CaS (rock salt): the pressure required for a given band gap

For CaS (rock salt), the pressure was sought at which the band gap equals 3.929 eV, within 0.008 eV. The answer was obtained from G0W0@PBE calculations in VASP. The crystal structures had been relaxed with PBEsol before these calculations were made. The answer has to be looked for among 0, 1, 2 and 3 GPa, since runs are possible at these settings only.

The first run, at 1 GPa, gave 3.983 eV. Too high a value was obtained, and one run does not show which way to go. A second run at 3 GPa gave 3.876 eV.

The last two runs, joined by a straight line, reach the target at about 2.0 GPa. The run at 2 GPa, the nearest available setting, gave 3.929 eV. The target of 3.929 eV is met within the tolerance, so no further runs were needed.